Target maximum zone-centre phonon frequency without LO shift of Al2O3 (R-3c) reached through the biaxial strain in the (0001) plane

Calculations with PBEsol in Quantum ESPRESSO are used to find the biaxial strain in the (0001) plane at which Al2O3 (R-3c) has a maximum zone-centre phonon frequency without LO shift of 721 cm⁻¹, to within 2 cm⁻¹. No settings other than 0, +0.75, +1.5 and +2.25 % were considered in the runs.

Starting at +1.5 %, a value of 711 cm⁻¹ is obtained. With the value too low and only one run available, the direction is unknown. A second run is therefore made at +2.25 %, giving 701 cm⁻¹.

From the last two runs, a straight line suggests about +0.75 %. The closest setting available is +0.75 %, which yields 722 cm⁻¹. This result lies within the tolerance, so no further runs are made.